### A screen of crystals of space group C2 by effective hole mass

The candidates are 11 crystals of space group C2, and the target is an effective hole mass of 1.619 mₑ, within 0.070 mₑ. Calculations with PBEsol in VASP treat them one at a time. Earlier calculations provide the band gap of all candidates, as summarized below.

| candidate | band gap (eV) |
|---|---|
| Pb2P2S7 | 1.60 |
| Mg2Cd2TeSe3 | 1.36 |
| Cu2B2SeS3 | 1.47 |
| Mg3BeGe4P8 | 0.96 |
| Zn6Te4SeS | 1.03 |
| ScInCu2W4O16 | 0.82 |
| Zr2Se3S | 1.39 |
| Al2Au2SeS3 | 1.60 |
| AlIn3Hg2Te8 | 0.61 |
| Zn3Cd4HgTe8 | 0.59 |
| Cs3RbO4 | 1.72 |

The choice is guided by earlier results for crystals of space group C2: in these, a larger band gap mostly comes with a larger effective hole mass.

First, AlIn3Hg2Te8 is calculated, giving an effective hole mass of 0.140 mₑ.

With the result below the target, the search moves to a larger band gap and takes Mg2Cd2TeSe3 (1.36 eV), which gives 0.315 mₑ.

The value is too low, which points to a larger band gap. The next candidate, Cs3RbO4 at 1.72 eV, gives 1.659 mₑ.

This crystal is the one sought, which ends the search after three runs.